At which biaxial strain in the (010) plane does the volume per atom of Zn3HgSe4 (Pm) come to 23.572 Å³, give or take 0.020 Å³? We answer this with Stillinger-Weber runs in LAMMPS 22 Jul 2025. The available settings are limited to -1.5, -1, -0.5 and 0 %, and the answer must be sought among these.

At 0 % the first run comes out at 23.998 Å³.
With the value too high and knowing that stretching a crystal usually gives it more volume, we step over to -0.5 %. That run gives 23.856 Å³.
Drawing a straight line through the last two points puts the target near -1.50 %. So next is -1.5 %: 23.581 Å³.
This falls within the tolerance of the target, and the search ends after three runs.